The task: find the share of Sn replaced by Hf at which SiGeSn2O8 (Immm) has a lattice parameter a of 6.0557 Å, to within 0.0002 Å. Each run is a PBE calculation in GPAW 26.7.0. The choice is limited to 0, 25, 50, 75 and 100 %, the only settings at which runs can be made.

The first run, at 50 %, gives 6.0561 Å. This is above the target, but one point does not give a direction. A second run at 75 % gives 6.0593 Å. That step went the wrong way, so we try 0 %, on the other side. It gives 6.0538 Å. Draw a straight line through the last two results: it hits the target near 26 %. The nearest setting we can use is 25 %, and it gives 6.0556 Å. That is close enough to the target of 6.0557 Å, and we are done after four runs.